## Finding the pressure at which Sr3ZrHfTiO9 (Amm2) reaches a wanted volume per atom

I want the pressure at which Sr3ZrHfTiO9 (Amm2) has a volume per atom of 12.0 Å³, to within 0.1 Å³. To find it, I run LDA calculations in VASP. I can only carry out calculations at 0, 5, 10 and 20 GPa and at no other setting.

A first run at 0 GPa yields 12.9 Å³. 10 GPa is the next setting I try, because the value is too high and pressure lowers the volume per atom. It yields 12.3 Å³.

Since the last step helped but did not reach the target, I go further, to 20 GPa. The result is 11.8 Å³. The results for 10 GPa and 20 GPa lie on either side of the target of 12.0 Å³, and there is no setting between them. Neither is within the tolerance. The closer one is 20 GPa, with 11.8 Å³. By linear interpolation the target corresponds to about 16.0 GPa.